## Selecting crystals of space group Amm2 by their longitudinal speed of sound

Calculations with MACE-MPA-0 in MACE were used to find which of 10 crystals of space group Amm2 has a longitudinal speed of sound of 5.7 km/s, within 0.1 km/s. We calculated one candidate at a time.

Previous calculations give the volume per atom of all candidates. They are summarised in the table that follows.

| candidate | volume per atom (Å³) |
|---|---|
| ScTaGe2O6 | 13.878 |
| BaSrTa2O6 | 13.873 |
| Cs2Y2Hg2SeS5 | 30.675 |
| Mn3Al2Re | 12.584 |
| In2Au2SnSb | 25.840 |
| TiAl4W | 15.262 |
| SrSc4PbO8 | 13.101 |
| NbW2Mo3 | 16.177 |
| Mn3Au3Sn2 | 18.075 |
| Ga3BP3N | 16.012 |

The search is guided by a trend seen in earlier results for crystals of space group Amm2. In these, a larger volume per atom is mostly accompanied by a lower longitudinal speed of sound.

We started with BaSrTa2O6, which gave 4.8 km/s. The last result fell short of the target. We therefore moved to a smaller volume per atom and calculated Mn3Al2Re (12.584 Å³), obtaining 5.7 km/s. It is therefore the crystal that was looked for. The search required two runs.